A target density among crystals that contain sulfur

The aim is a density of 4.222 g/cm³ (within 0.200 g/cm³) among 12 crystals that contain sulfur. vdW-DF-cx calculations in SIESTA 5.4.2 treat one candidate at a time.

Each candidate's mean atomic mass, available beforehand, is tabulated below.

| candidate | mean atomic mass (u) |
|---|---|
| RuPbS4 (Cmmm) | 72.8 |
| PtReS4 (P2/m) | 84.9 |
| Cd2HgSeS2 (P3m1) | 94.8 |
| CsYHgS3 (Cmcm) | 86.4 |
| BaS (P6_3/mmc) | 84.7 |
| GaInS2 (P6_3mc) | 62.2 |
| Re2SeS3 (Cm) | 91.3 |
| Mo4Te5S3 (Pm) | 93.2 |
| H2SO3 (P1) | 13.7 |
| Re3SnSe4S4 (Pmm2) | 93.5 |
| NbPtTe2S2 (P2/m) | 101.2 |
| InBiSO2 (I4mm) | 77.6 |

Guided by earlier results for crystals that contain sulfur, in which a higher mean atomic mass mostly accompanies a higher density, the search picks candidates accordingly. The calculation for H2SO3 comes first and returns 2.155 g/cm³. Since the value is too low, GaInS2 is tried next, having a higher mean atomic mass of 62.2 u. It yields 4.319 g/cm³. This identifies the crystal sought, which concludes the search.